We want to find the biaxial strain in the (111) plane at which NaBr (rock salt) has an in-plane stress of 0.405 GPa, allowing a tolerance of 0.050 GPa. The calculations use PBE in VASP. We were able to run the calculations at -1.5, -0.75, +0.75 and +1.5 %, and at no other settings.

The initial setting is -0.75 %, and it gives -0.271 GPa. With the value too low, the choice of the next setting follows from the fact that more stretching needs more tensile stress. Accordingly, +0.75 % is tried next, and it yields 0.257 GPa. From a straight line through the latest two values, the target falls at roughly +1.17 %. Running the nearest setting, +1.5 %, gives 0.502 GPa. Between +0.75 % and +1.5 % the result passes the target of 0.405 GPa, but neither of these neighbouring settings lands within the tolerance. The best available result is 0.502 GPa, from +1.5 %. Linear interpolation places the target at roughly +1.20 %.